Reaching a chosen Fermi velocity in TiAlPt2 (P4/mmm) by adjusting the biaxial strain in the (001) plane

Using VASP at the SCAN level, we search for the biaxial strain in the (001) plane that brings the Fermi velocity of TiAlPt2 (P4/mmm) to 4.373 ×10⁵ m/s within 0.050 ×10⁵ m/s. The accessible settings are limited to -3, -2, -1 and 0 %.

Initially, at -2 %, the value is 4.736 ×10⁵ m/s.

Above target after one run, the search continues at -1 %, with a result of 4.345 ×10⁵ m/s. Since this matches the target of 4.373 ×10⁵ m/s within the tolerance, no further runs are needed.